### A target effective hole mass among crystals that contain germanium

Among 15 crystals that contain germanium, we look for one with an effective hole mass of 1.69 mₑ within 0.07 mₑ. PBEsol calculations in VASP 6.6.1 handle one candidate after the other.

Earlier calculations give the band gap of each candidate, listed below.

```json
[
  {"candidate": "ZnGeSnO4", "structure": "Imma", "band gap (eV)": 0.52},
  {"candidate": "HfSiGeSnO8", "structure": "Cmm2", "band gap (eV)": 2.08},
  {"candidate": "HfGe2SnO8", "structure": "Cmmm", "band gap (eV)": 1.77},
  {"candidate": "MgGeP2", "structure": "I-42d", "band gap (eV)": 1.29},
  {"candidate": "Mg2Ge2Sb3As", "structure": "C2", "band gap (eV)": 0.32},
  {"candidate": "HfSi2GeO8", "structure": "Imm2", "band gap (eV)": 2.77},
  {"candidate": "Si4Ge", "structure": "R-3m", "band gap (eV)": 0.43},
  {"candidate": "ZrGeO4", "structure": "Cmmm", "band gap (eV)": 1.34},
  {"candidate": "Si6Ge", "structure": "R3m", "band gap (eV)": 0.40},
  {"candidate": "ScGe3H3O6", "structure": "R3m", "band gap (eV)": 1.78},
  {"candidate": "ZnCu2GeS4", "structure": "I-42m", "band gap (eV)": 0.44},
  {"candidate": "Si5Ge", "structure": "Pm", "band gap (eV)": 0.35},
  {"candidate": "ZrGe2SnO6", "structure": "Pm", "band gap (eV)": 2.26},
  {"candidate": "ZrGePb2N4", "structure": "Cm", "band gap (eV)": 1.72},
  {"candidate": "ZrHfGe2O8", "structure": "P-1", "band gap (eV)": 2.59}
]
```

The search draws on a trend from earlier results: crystals that contain germanium with a larger band gap mostly have a larger effective hole mass.

First, we calculate Mg2Ge2Sb3As and obtain 0.07 mₑ. The result falls short of the target. We pick ScGe3H3O6, with a larger band gap of 1.78 eV, and obtain 3.56 mₑ. A linear estimate from the last two results places the target near a band gap of 1.00 eV. The closest remaining candidate is MgGeP2, at 1.29 eV, which yields 0.27 mₑ. The last two results, joined by a straight line, point to a band gap of about 1.50 eV. Of the candidates left, ZrGeO4 lies closest with 1.34 eV. It gives 1.70 mₑ. With this result inside the tolerance, the search is complete.